Finding the biaxial strain in the (001) plane at which WMo2S6 (Cm) has a given band gap

The task is to find the biaxial strain in the (001) plane at which WMo2S6 (Cm) has a band gap of 0.69 eV. A deviation of 0.02 eV is allowed. Each run is a calculation with PBE+rVV10L, done in VASP. The atomic positions and cells had already been relaxed with PBE+D3(BJ). The allowed settings are -1.5, 0, +1.5 and +3 %. We cannot run a calculation at any other setting.

The first setting is −1.5 %. The value there is 0.85 eV.

Step 2. The value from the first run is too high. That run used an end setting, so all remaining settings lie on one side of it. We take +1.5 % next. The result is 0.69 eV.

That is within the tolerance, and no further run is needed.